Determination of the pressure that yields a prescribed density in KLiBi2O6 (R32)

Calculations with PBEsol in VASP 6.6.1 are used to find the pressure for which KLiBi2O6 (R32) attains a density of 7.045 g/cm³, to within 0.030 g/cm³. The settings considered here are restricted to 0, 3, 6, 9 and 12 GPa.

The first run, at 6 GPa, yields 7.217 g/cm³.

It is known that pressure raises the density. With the current value too high, the calculation was therefore repeated at 0 GPa, which yielded 6.841 g/cm³.

A linear estimate from the last two runs places the target near 3.3 GPa. The closest setting available is 3 GPa, and it yields 7.038 g/cm³.

The result is therefore sufficiently close to the target of 7.045 g/cm³, and no further runs were needed.